Dependence of the volume per atom of Al2SbAs (P3m1) on strain along [1-100] under uniaxial stress

Calculations with PET-OMat-S in UPET serve to find the strain along [1-100] under uniaxial stress that brings the volume per atom of Al2SbAs (P3m1) to 27.44 Å³, to within 0.03 Å³. Calculations are available only at 0, +1.5, +3 and +4.5 %, so the answer must be chosen from these settings.

In the first run, at 0 %, the value obtained is 26.79 Å³.

The value so far is too low. Since stretching a crystal usually gives it more volume, the next run uses +1.5 %, which gives 27.00 Å³.

A straight line through the last two runs reaches the target near +4.6 %. The nearest available setting, +4.5 %, gives 27.43 Å³.

The result is within the tolerance, which ends the search after three runs.